This workflow looks for the share of Se replaced by Te that brings the density of Ga4Se3S (Cm) to 4.97 g/cm³, with a tolerance of 0.03 g/cm³. The calculations use MACE-MPA-0+D3(BJ) in MACE. Calculations are possible at 0, 33.3, 66.7 and 100 %. Settings in between these values are not covered.

Starting at 100 %, the calculation returns 5.26 g/cm³. Because the first run was made at an extreme setting and came out too high, every remaining choice lies on one side of it. The workflow therefore moves to 33.3 %, and this run returns 4.97 g/cm³. That is close enough to the target of 4.97 g/cm³, and the search stops after two runs.